This section determines, by PBE calculations in the unnamed code, the thickness of a film with (10-10) faces for which the work function of Ta2NbC3 (P-3m1) is 4.23 eV, within 0.01 eV. Calculations can be carried out only at the following settings: 5.5, 8.2, 11 and 13.7 Å.

A first calculation at 11 Å gives a value of 4.21 eV. With the value too low and the trend unknown, the next run is placed at 13.7 Å, giving 4.19 eV. The previous step took the value away from the target. On the other side, at 5.5 Å, the result is 4.28 eV. The results at 5.5 Å and 11 Å bracket the target. The intermediate setting 8.2 Å gives 4.23 eV. This result lies within the tolerance, and the search ended.